## Screening crystals that contain molybdenum for a target density

Goal: a density of 15.1 g/cm³, within 0.4 g/cm³, among 16 crystals that contain molybdenum. Candidates are run singly with mBEEF in VASP.

Each candidate's mean atomic mass is known in advance:

```
candidate  structure  mean atomic mass (u)
Zr2TiMoN2       Amm2                  59.0
NbAl3Mo4      P4/mmm                  69.7
Ta3NbMo4      P4/mmm                 127.4
Ti3MoC4       I4/mmm                  35.9
MoN2        P6_3/mmc                  41.3
MoC          WC type                  54.0
NbWMo2        P4/mmm                 117.2
AlRu3Mo2      P4/mmm                  87.0
Al2W5Mo        P-4m2                 133.6
Al10WMo         P312                  45.8
Ta3Mo2        I4/mmm                 146.9
Al5Mo         P6_322                  38.5
Mo3B2         P4/mbm                  61.9
Al10WMo         P321                  45.8
NbVMo2        P4/mmm                  83.9
Al2Mo3        P4/mbm                  68.4
```

Among crystals that contain molybdenum, a higher mean atomic mass has mostly gone with a higher density in earlier results. The search uses this to choose candidates.

1. First run: NbVMo2, giving 9.1 g/cm³.
2. To raise the value, Ta3Mo2 (mean atomic mass 146.9 u, so higher) is tried: 14.9 g/cm³.

The result lies within the tolerance, so the search stops at this crystal.